Calculations with PET-OMat-S+D3(BJ) in UPET were used to determine the share of Se replaced by Te at which Bi2Sb2Se3S3 (R3m) attains a lattice parameter a of 6.99 Å, within 0.01 Å. Within this study, runs can be made at 0, 16.7, 50, 83.3 and 100 % and at no other setting.

The first run, at 83.3 %, gives 7.17 Å. To establish a direction after this too-high value, we calculated at 16.7 %, obtaining 6.99 Å. The result agrees with the target of 6.99 Å within the tolerance, so the search stopped here.